Tuning the volume per atom of FeCo9 (Amm2) by pressure

Goal: a volume per atom of 10.80 Å³ for FeCo9 (Amm2), within 0.01 Å³, by choice of pressure. The runs are done with PBE in the unnamed code. The calculations can be set up for the following settings and no others: 0, 1.5, 3 and 6 GPa.

At 0 GPa, the first calculation yields 10.95 Å³.

The value so far is too high. Since pressure lowers the volume per atom, the next run uses 1.5 GPa. It gives 10.88 Å³.

The linear estimate from the last two runs is about 3.2 GPa. We use the closest setting, 3 GPa, and get 10.80 Å³.

This falls within the tolerance. The search is complete after three runs.